Step by step: reaching a chosen strain normal to the plane in Al5Co2NiCu2 (P4mm) by changing the biaxial strain in the (001) plane

Our question is simple to state: what biaxial strain in the (001) plane brings the strain normal to the plane of Al5Co2NiCu2 (P4mm) to 0.77 %, to within 0.20 %? Calculations with PBEsol in VASP will tell us. Runs are available at -1.5, -0.75, +0.75 and +1.5 % and at no other settings.

A first calculation at -1.5 % yields 1.85 %. It helps to recall that a crystal that is stretched in a plane usually gets thinner across it. With the value too high, this points us toward +0.75 %, which gives -0.87 %. A straight line through the last two runs reaches the target at about -0.61 %. The nearest available setting is -0.75 %, which gives 0.88 %. This lies within the tolerance, so we are done.